Biaxial strain in the (0001) plane required for a target mean nearest-neighbour distance in Zr5Al2C3 (R-3m)

For Zr5Al2C3 (R-3m), the biaxial strain in the (0001) plane that gives a mean nearest-neighbour distance of 2.4332 Å within 0.0009 Å is determined with PBEsol, using the unnamed code. Calculations can be carried out at -1, -0.5, 0, +0.5 and +1 % and at no other settings.

A value of 2.4235 Å results from the initial run at 0 %.

The value obtained so far is too low. Since stretching a crystal usually moves its atoms apart, +1 % was run next, and 2.4326 Å was obtained. With this, 2.4332 Å is reached within the tolerance, and no further setting is tried.